The task is to find the strain along [0001] under uniaxial stress at which the uniaxial stress of Cu2TeSe (P-6m2) reaches 0.620 GPa, to within 0.100 GPa. Calculations with LDA in SIESTA 5.4.2 are used to answer it. For this study, calculations are possible at -1.6, -0.8, +0.8 and +1.6 % and at no other setting.

We began at -0.8 %, which gives -0.492 GPa.

The result stands too low, and more stretching needs more tensile stress. On that basis +0.8 % is chosen next and gives 0.571 GPa. The result is within tolerance of the target of 0.620 GPa, and the search closes here.